The question here is which of 9 films that contain lead reaches a minimum direct gap of 0.9 eV, give or take 0.1 eV. We calculated the minimum direct gap one candidate at a time, using LDA in Quantum ESPRESSO 7.5. The table below lists the mean nearest-neighbour distance of each candidate, taken from earlier calculations.

| candidate | crystal structure | film | mean nearest-neighbour distance (Å) |
|---|---|---|---|
| PbS(001) | rock salt | 11.7 Å | 2.71 |
| Pb5SeS4(100) | I4/mmm | 4.2 Å | 2.69 |
| Pb2SeS(110) | P4/mmm | 11.9 Å | 2.76 |
| ZrPbS3(010) | Pnma | 7.4 Å | 2.45 |
| WPbO4(001) | I4_1/a | 5.8 Å | 1.92 |
| Pb2TeSe(11-20) | R-3m | 4.4 Å | 2.84 |
| SnPb4Se5(100) | I4/mmm | 4.3 Å | 2.77 |
| PbClF(100) | P4/nmm | 6.0 Å | 2.56 |
| PbF2(111) | fluorite | 17.0 Å | 2.45 |

To pick candidates, we used a trend from earlier results for films that contain lead. There, a larger mean nearest-neighbour distance mostly comes with a smaller minimum direct gap.

For PbS(001), our first candidate, we get a minimum direct gap of 1.1 eV. This is higher than we want, so we went to Pb2SeS(110), whose mean nearest-neighbour distance of 2.76 Å is larger. We get 0.9 eV. So this is the crystal we were looking for.